Looking through crystals of four elements for a given minimum direct gap

This entry records a search among 13 crystals of four elements for a minimum direct gap of 2.547 eV, within 0.200 eV. I run HSE06 in VASP for one candidate at a time. The geometries come from an earlier relaxation with r2SCAN. The candidates and their mean atomic masses, which are already known:

| candidate | mean atomic mass (u) |
|---|---|
| Sc3Zn2AlO8 (R-3m) | 30.0 |
| Cs2InAgCl6 (Fm-3m) | 70.1 |
| LuAl2BiO6 (P4/mmm) | 53.4 |
| InB2As2P (P3m1) | 52.9 |
| LiYTi2O6 (Pmn2_1) | 28.8 |
| Cd3Hg3Te5Se (P3m1) | 138.0 |
| Be2GeSnSb4 (I-4) | 87.1 |
| LaYAl2O6 (P4/mmm) | 37.8 |
| YSc2AlN4 (Pmmm) | 32.7 |
| ScAl2GaO6 (P-3m1) | 26.5 |
| Y2CN2O2 (P-3m1) | 35.7 |
| ScNb2AlO8 (Cm) | 32.1 |
| AlIn2Sb2P (I-4m2) | 88.5 |

Among crystals of four elements, a higher mean atomic mass has mostly gone with a smaller minimum direct gap in earlier results, so I let that guide which candidate to try.

I start with LaYAl2O6, which gives 5.054 eV. The result is too high. Next is Be2GeSnSb4, whose mean atomic mass is higher at 87.1 u, and it gives 0.823 eV. Going by a straight line through the last two results, the target lies near a mean atomic mass of 67.0 u. The closest remaining candidate is Cs2InAgCl6, at 70.1 u, which gives 2.437 eV. That matches the target of 2.547 eV, so the search ends here after three runs.